Calculations with LDA in VASP were used to establish at which biaxial strain in the (001) plane the volume per atom of AlCu9PtIr (Imm2) comes to 11.52 Å³, with a tolerance of 0.02 Å³. Calculations are available only at -4.5, -3, -1.5 and 0 %.

The first setting tested was 0 %, giving 11.84 Å³. As the result is too high and stretching a crystal usually gives it more volume, the search was moved accordingly. With −1.5 %, 11.75 Å³ was obtained. Joining the last two results by a straight line puts the target at roughly −5.3 %. At −4.5 %, the nearest available setting, the result was 11.51 Å³. The target of 11.52 Å³ is thereby met within the tolerance, and the search was stopped.